Screening crystals of three elements by volume per atom

We look for a volume per atom of 13.2 Å³, within 0.5 Å³, among 13 crystals of three elements, calculating one candidate at a time with PBEsol in CP2K 2026.2. Here are the candidates with their known mean atomic mass:

| candidate | structure | mean atomic mass (u) |
|---|---|---|
| TaNbSe8 | P422 | 91 |
| CaSnS2 | R-3m | 56 |
| AlSi2O6 | C222 | 20 |
| Cs2TeBr6 | Fm-3m | 97 |
| Ge6SnC | Cm | 71 |
| Y2Ti2O7 | Fd-3m | 35 |
| NbCoSi | half-Heusler | 60 |
| SiCO4 | I4_1md | 17 |
| Al5CoCu | Cm | 37 |
| LuTaO4 | P-4m2 | 70 |
| TiSiC2 | P3m1 | 25 |
| KNbO3 | Amm2 | 36 |
| Ti2ZnNi | P4/mmm | 55 |

In earlier results for crystals of three elements, the volume per atom mostly rises with the mean atomic mass, so a higher mean atomic mass points to a larger volume per atom. This guides our choice.

First comes Y2Ti2O7: 11.6 Å³. Since the value is too low, the next candidate has a higher mean atomic mass: Al5CoCu with 37 u, giving 14.3 Å³. That is too high, so the next crystal should have a lower mean atomic mass: KNbO3, with 36 u. It gives 13.1 Å³. So this is the crystal we wanted, found after three runs.